**Finding a target formation energy among crystals that contain rhenium**

Question: which of 10 crystals that contain rhenium has a formation energy of -2.898 eV/atom, within 0.100 eV/atom? Method: HSE06 in the unnamed plane-wave code, one candidate per run.

The table below gives the known mean atomic mass of every candidate.

| candidate | mean atomic mass (u) |
|---|---|
| Re3Si (Pm-3n) | 146.7 |
| SrReF6 (R-3m) | 48.5 |
| CaReF6 (R-3m) | 42.5 |
| MnCd2Re5Ge4 (Cmmm) | 125.1 |
| Re2SiGe (P2_1) | 118.3 |
| Pt3Re (I4/mmm) | 192.9 |
| VRe (CsCl type) | 118.6 |
| BaReF6 (R-3m) | 54.7 |
| Mn3Cd2Re3Ge4 (Cmmm) | 103.2 |
| Re3Ge (Pm-3n) | 157.8 |

For crystals that contain rhenium, the mean atomic mass and the formation energy mostly rise together. Earlier results show this. The choice of the next candidate follows it.

1. Starting with Mn3Cd2Re3Ge4 gives 0.218 eV/atom.
2. Above the target. The search turns to CaReF6, whose mean atomic mass is 42.5 u, a lower value. Its result is -2.853 eV/atom.

The search ends with this crystal, after two runs. Its result is within the tolerance.